Candidates among crystals that contain antimony with a prescribed Young's modulus

Among 8 crystals that contain antimony, one with a Young's modulus of 220.53 GPa, within 1.00 GPa, was searched for by calculating candidates one by one with SevenNet-0 in SevenNet.

Values of the mean nearest-neighbour distance from earlier calculations are available for all candidates and are collected in the table below.

| candidate | mean nearest-neighbour distance (Å) |
|---|---|
| In7Cu4Sb (R3m) | 2.77 |
| NaLi2Lu3Rh3Sb3 (Imm2) | 2.83 |
| Al2In2SbAs2P (Pmm2) | 2.53 |
| Mn2NiCuBiSb (Pmm2) | 2.61 |
| Li2TaSbO6 (R-3) | 2.00 |
| AlGaInSb3 (Cm) | 2.72 |
| Al4SbAs2P (P3m1) | 2.46 |
| ThSbSe (P4/nmm) | 3.02 |

Earlier results for crystals that contain antimony show that those with a larger mean nearest-neighbour distance mostly have a lower Young's modulus, and this trend guided the choice of candidates.

With In7Cu4Sb as the first candidate, the Young's modulus is 29.45 GPa. Being too low, the value calls for a smaller mean nearest-neighbour distance. For Li2TaSbO6, with 2.00 Å, the result is 221.22 GPa. No other candidates were needed, because this crystal meets the target of 220.53 GPa within the tolerance.